The question here is at which shear strain between [100] and [001] the mean nearest-neighbour distance of Al2NiRu (P4/mmm) reaches 2.5465 Å, within 0.0020 Å, and we answer it with PBE calculations in VASP 6.6.1. Because runs can only be done at 0, +1.5, +3 and +4.5 %, the question has to be settled at one of these settings.

At +4.5 %, the first calculation yields 2.5178 Å. The first run used the setting at the very end of the range, and its result came out too low. That leaves only the settings on one side of it, so the next run used +3 %, which gave 2.5321 Å.

Fitting a straight line through the two most recent results gives about +1.5 %, and the nearest setting, +1.5 %, yields 2.5465 Å. That is close enough to the target of 2.5465 Å, and no further runs are needed.